The question here is which thickness of a film with (100) faces gives Ga3In2As5 (C2) a band gap of 0.69 eV, within 0.04 eV, and we settled it with PBEsol calculations in GPAW 26.7.0. The available runs are restricted to 4.6, 9.2, 13.9 and 18.5 Å, and intermediate settings were not computed.

We started at 4.6 Å, which gives 0.00 eV.

With the first run at an extreme setting giving too low a value, there was only one way to go, and 13.9 Å was run next, giving 0.83 eV.

Since the results at 4.6 Å and 13.9 Å bracket the target, the next run was at 9.2 Å, in between. It gives 0.68 eV.

With 0.68 eV at 9.2 Å, the target of 0.69 eV is met, and the search ends after three runs.